**WMoSe2S2 (P-3m1): strain along [1-100] under uniaxial stress for a specified effective hole mass**

This search finds the strain along [1-100] under uniaxial stress for which WMoSe2S2 (P-3m1) reaches an effective hole mass of 1.165 mₑ, with a tolerance of 0.005 mₑ. Runs use r2SCAN+D3(BJ) in GPAW. Only the following settings are available for runs: -1, -0.5, 0, +0.5 and +1 %.

The first run, at 0 %, gives 1.124 mₑ. Below target, direction unknown. Next run at -0.5 %: 1.149 mₑ.

The last two runs, joined by a straight line, meet the target at roughly -0.82 %. The next run is at -1 %: 1.176 mₑ. Look at -1 % and -0.5 %. No other setting lies between them. The target of 1.165 mₑ falls between their results. But both results miss the tolerance. So the search ends with -1 % as the closest, at 1.176 mₑ. Drawing a straight line between the two results gives about -0.80 %.